Goal: an effective hole mass of 0.353 mₑ ± 0.020 mₑ among 9 crystals that contain antimony. Candidates are calculated one by one (PBEsol, VASP).

The table lists the band gap of every candidate, as known from earlier calculations.

| candidate | structure | band gap (eV) |
|---|---|---|
| CsMgSb | P4/nmm | 0.75 |
| GaAlSb2 | Pm | 0.39 |
| Al5InSb6 | P31m | 0.82 |
| Al2Ga2SbAs3 | Fmm2 | 0.57 |
| TaFeSb | half-Heusler | 0.86 |
| Al2Ga2GeSb2Te | C2 | 0.61 |
| Ca4In4Sb3As | R3m | 0.33 |
| KAgSb2S4 | C2 | 0.63 |
| Al2GaIn2SbAs4 | Cm | 0.36 |

In earlier results for crystals that contain antimony, band gaps and effective hole masses mostly rise together, a larger band gap going with a larger effective hole mass. This guides the choice.

GaAlSb2 comes first and yields 0.081 mₑ. The result is too low. Al2Ga2SbAs3, with the larger band gap of 0.57 eV, follows and gives 0.130 mₑ. Too low, hence CsMgSb, with band gap 0.75 eV, which is larger. It gives 0.487 mₑ. Linear estimate from the last two results: band gap about 0.68 eV. Closest remaining: KAgSb2S4 at 0.63 eV, result 0.364 mₑ. The result meets 0.353 mₑ within the tolerance, and this crystal is the one looked for.